Setting the mean nearest-neighbour distance of CrO2 (P4_2/mnm) by way of the thickness of a film with (100) faces

We look for the thickness of a film with (100) faces that brings the mean nearest-neighbour distance of CrO2 (P4_2/mnm) to 1.8259 Å (tolerance 0.0010 Å), calculating with PBEsol in GPAW. Calculations can be done at 4.4, 6.6, 8.8 and 11 Å and at no other setting.

At 6.6 Å, the result is 1.8223 Å.

That is too low. One run alone does not tell which way to go, so the next is at 4.4 Å. It gives 1.7821 Å.

That step went the wrong way, so the next run is on the other side, at 8.8 Å. It gives 1.8258 Å.

This meets the target, and we stop.